Goal: find among 10 crystals of two elements one with a maximum zone-centre phonon frequency without LO shift of 216 cm⁻¹ within 9 cm⁻¹. Candidates are calculated one after another using PET-OMat-S in UPET.

The following table gives the mean nearest-neighbour distance of each candidate. All values come from earlier calculations.

```json
[
  {"candidate": "In2Pd3 (R-3m)", "mean nearest-neighbour distance (Å)": 2.74},
  {"candidate": "TiS (NiAs type)", "mean nearest-neighbour distance (Å)": 2.48},
  {"candidate": "NiGe2 (fluorite)", "mean nearest-neighbour distance (Å)": 2.48},
  {"candidate": "AlAu5 (R32)", "mean nearest-neighbour distance (Å)": 2.90},
  {"candidate": "OsO3 (ReO3 type)", "mean nearest-neighbour distance (Å)": 1.89},
  {"candidate": "ErMg (CsCl type)", "mean nearest-neighbour distance (Å)": 3.25},
  {"candidate": "TaCu (WC type)", "mean nearest-neighbour distance (Å)": 2.80},
  {"candidate": "Ag3Sb (Cu3Au type)", "mean nearest-neighbour distance (Å)": 3.03},
  {"candidate": "Ti3Mo4 (C2/m)", "mean nearest-neighbour distance (Å)": 2.66},
  {"candidate": "PtRu4 (I4/mmm)", "mean nearest-neighbour distance (Å)": 2.63}
]
```

Among crystals of two elements, a larger mean nearest-neighbour distance mostly goes with a lower maximum zone-centre phonon frequency without LO shift. This is known from earlier results. The search uses it to pick candidates. TiS is calculated first. It gives 366 cm⁻¹. The result is above the target. TaCu has a larger mean nearest-neighbour distance (2.80 Å) and is tried next. It gives 214 cm⁻¹. The target was 216 cm⁻¹. This crystal meets it. No further candidates are needed.